**Search over share of Cu replaced by Ni for a target density of states near the Fermi level in AlCu (C2/m)**

The aim here is to find the share of Cu replaced by Ni at which the density of states near the Fermi level of AlCu (C2/m) reaches 0.349 states/eV per atom within 0.009 states/eV per atom, using r2SCAN calculations in the unnamed plane-wave code. The geometries were taken from an earlier relaxation with PBE. Runs are available at 0, 20, 60, 80 and 100 % and at no other settings, which means the setting in question can only be one of these.

At 100 %, the first value obtained is 0.409 states/eV per atom. The first run sat at one end of the available settings, and its value came out too high. That left settings on one side only, so the search moved to 80 %, which gave 0.372 states/eV per atom. Drawing a straight line through the two most recent points puts the target at roughly 68 %, and the run at 60 %, the nearest available setting, yields 0.327 states/eV per atom. No available setting met the tolerance. The target 0.349 states/eV per atom lies between the results for 60 % and 80 %, which are neighbours among the settings, but neither came close enough. The nearer of the two is 60 %, at 0.327 states/eV per atom, and a straight line between the two results reaches the target at about 70 %.